Among 13 crystals that contain boron, which one has a maximum zone-centre phonon frequency without LO shift of 853.9 cm⁻¹? The tolerance is 30.0 cm⁻¹. Candidates are calculated one after another with PET-OMAD-S+D3(BJ) in UPET 0.3.1.

The table below gives the bulk modulus of each candidate, taken from earlier calculations.

| candidate | bulk modulus (GPa) |
|---|---|
| B5SbAs2P2 (I-4m2) | 142.12 |
| GaInB2N4 (P-42m) | 239.73 |
| In2BN3 (Cmc2_1) | 193.66 |
| Al2BSb2As (I-4m2) | 71.90 |
| AlBAsN (R3m) | 154.94 |
| AlGa3B4P4N4 (P-6m2) | 108.02 |
| Al2BSbAs2 (I-4m2) | 77.15 |
| ScAl3B4N8 (Pm) | 228.50 |
| AlB5P3N3 (Cm) | 113.38 |
| Al2B2AsP3 (Amm2) | 110.64 |
| Al2In4B2Sb3As5 (C2) | 66.78 |
| GaInBN3 (Cm) | 201.94 |
| AlInBN3 (Cm) | 213.61 |

Earlier results for crystals that contain boron show that those with a higher bulk modulus mostly have a higher maximum zone-centre phonon frequency without LO shift. This trend guides the choice of candidates.

We start with Al2In4B2Sb3As5. The calculation gives 566.8 cm⁻¹. The target is higher than this result. A candidate with a higher bulk modulus is therefore chosen. B5SbAs2P2, at 142.12 GPa, gives 759.3 cm⁻¹. From a linear estimate through the last two points, the target lies at a bulk modulus of about 179.14 GPa. In2BN3, at 193.66 GPa, comes closest and returns 873.6 cm⁻¹. The tolerance is met by this crystal. The search took three runs in total.